At what pressure does the lattice parameter a of MoSi2 (I4/mmm) reach 3.123 Å, within 0.003 Å? We answer this with PBEsol calculations in VASP 6.6.1. Only a fixed set of settings can be run: 0, 5, 10 and 15 GPa.

The first run, at 0 GPa, gives 3.192 Å. The last value was too high. Since pressure usually shortens the lattice parameters, the right move is toward 5 GPa. The result there is 3.167 Å. The linear estimate from the last two runs is about 13.8 GPa. The nearest setting is 15 GPa. There we get 3.124 Å. Good, that is within the tolerance. No more runs are needed.